This example shows how to search 15 crystals that contain selenium for a formation energy of -2.6262 eV/atom, to within 0.0500 eV/atom, by calculating the formation energy of one candidate at a time with PBEsol in VASP.

The mean atomic mass is already known for all the candidates. It is listed below.

| candidate | mean atomic mass (u) |
|---|---|
| GaAgHg2Se2S2 (Fmm2) | 100.10 |
| GeSn3Se8 (C2) | 88.38 |
| MgCd3Te2Se2 (P3m1) | 96.83 |
| Mg2Zn2Te3Se (Fmm2) | 80.14 |
| Zn5CdTeSeS4 (Cm) | 64.51 |
| CuPtSeO (R3m) | 88.40 |
| Hg8Te3SeS4 (Cmm2) | 137.17 |
| La4SeSO12 (C2) | 47.70 |
| Sn2Pb8Te5Se5 (Cm) | 146.39 |
| Zn2SnSe3 (Immm) | 81.06 |
| Zn5TeSe2S2 (Imm2) | 67.66 |
| Sc4MnZnSe8 (F-43m) | 66.57 |
| MgCd5Se3S3 (P3m1) | 76.62 |
| Ga2Tl2Te3Se (Pma2) | 126.25 |
| ZnCd4HgTe3Se3 (Cm) | 111.28 |

Earlier results for crystals that contain selenium show that those with a higher mean atomic mass mostly have a higher formation energy. We use this to guide our choice.

1. We begin with GeSn3Se8, which gives a formation energy of -0.2526 eV/atom.
2. We are above the target, so we go to La4SeSO12, whose mean atomic mass is lower at 47.70 u. This gives -2.6538 eV/atom.

That is close enough to the target of -2.6262 eV/atom, so the search ends with this crystal.